The question addressed here was at which biaxial strain in the (11-20) plane the Fermi velocity of Hf2CN (R-3m) would equal 8.82 ×10⁵ m/s to within 0.02 ×10⁵ m/s. It was answered with PBEsol calculations in VASP 6.6.1. The grid of settings comprised 0, +1, +2 and +3 % only.

The initial setting was 0 %, giving 9.13 ×10⁵ m/s.

A value that was too high came from the first run, which used an extreme setting. The remaining settings all lay on one side, so +2 % was taken next, with a result of 8.83 ×10⁵ m/s. This lay close enough to the target of 8.82 ×10⁵ m/s, and the search stopped after two runs.